### Biaxial strain in the (001) plane and the volume per atom of ThRu2 (cubic Laves): locating a target value

We want the volume per atom of ThRu2 (cubic Laves) to be 18.14 Å³, within 0.01 Å³. The question is which biaxial strain in the (001) plane gives this. Calculations with PBEsol in the unnamed plane-wave code answer it. Calculations are available only at -1, 0, +1 and +2 %.

First, a run at 0 %. This gives 18.07 Å³. The value so far is too low. We know that stretching a crystal usually gives it more volume. So the next setting is +2 %, on the side this points to. It gives 18.14 Å³. This is within the tolerance, so the search ends.